Calculations with PBE in VASP are used to find the biaxial strain in the (001) plane at which the band gap of Si3Ge3N8 (Cc) comes to 2.637 eV, allowing a deviation of 0.040 eV. Calculations can be performed only at the following settings: -1.2, 0, +1.2 and +2.4 %.

The first run, at 0 %, gives 3.227 eV.

This is too high. Since a single run does not show in which direction to proceed, a second run is made at +2.4 %. It gives 2.662 eV.

The result is thus close enough to the target, and the search is complete after two runs.